Among 12 crystals with the zinc-blende structure, a crystal with a density of states near the Fermi level of 0.172 states/eV per atom (tolerance 0.040 states/eV per atom) is sought. Candidates are calculated one after the other with r2SCAN using VASP 6.6.1. Prior to these calculations, all structures were relaxed using PBE. For each candidate, the mean atomic mass is available in advance, as shown below.

```
candidate  mean atomic mass (u)
GePb                      139.9
SiPb                      117.6
FeS                        44.0
NbN                        53.5
PdSe                       92.7
TiS                        40.0
FeN                        34.9
CrSe                       65.5
GaBi                      139.4
VN                         32.5
InSi                       71.5
CdSb                      117.1
```

Among crystals with the zinc-blende structure, those with a higher mean atomic mass have mostly been found to have a lower density of states near the Fermi level. The choice is guided accordingly. The search is begun with CdSb, for which 0.839 states/eV per atom is obtained. Since the result is too high, a higher mean atomic mass is required. The candidate GePb (139.9 u) gives 0.163 states/eV per atom. The crystal looked for is thus identified, its result matching the target of 0.172 states/eV per atom.